We look for a basal-plane phonon-limited resistivity at 300 K of 14.5 μΩ cm, within 1.0 μΩ cm, among 9 crystals of space group I4/mmm. The basal-plane phonon-limited resistivity at 300 K is calculated with PBEsol in the unnamed plane-wave code, one candidate at a time.

First, the Drude plasma energy of every candidate. Earlier calculations give these values:

| candidate | Drude plasma energy (eV) |
|---|---|
| PdPt3 | 7.0 |
| HfTa2C3 | 6.8 |
| Ta2Ru | 5.8 |
| ZrTa2C3 | 6.7 |
| Hf3C2N | 5.7 |
| LaRu2P2 | 4.5 |
| Nb2Mo3 | 7.3 |
| CaCu2Si2 | 5.9 |
| YPd2Si2 | 5.4 |

Earlier results give us a rule of thumb for crystals of space group I4/mmm. When the Drude plasma energy is higher, the basal-plane phonon-limited resistivity at 300 K is mostly lower. This guides which candidate we try. The first candidate is Nb2Mo3. Its basal-plane phonon-limited resistivity at 300 K comes out as 4.7 μΩ cm. This is too low, so we go to a crystal with a lower Drude plasma energy. That is ZrTa2C3, with 6.7 eV. Its result is 20.9 μΩ cm. Draw a straight line through the last two results. It reaches the target near a Drude plasma energy of 6.9 eV. The closest remaining candidate is PdPt3 (7.0 eV), and it gives 10.1 μΩ cm. The linear estimate from the last two results is a Drude plasma energy of about 6.9 eV. HfTa2C3, at 6.8 eV, is the nearest one left. Its result is 20.1 μΩ cm. After four runs, the search stops here without a match. The results so far, read together with the rule that guided the search, put the wanted Drude plasma energy between 6.8 eV and 7.0 eV. None of the untried candidates falls in that range. The closest result was for PdPt3, at 10.1 μΩ cm.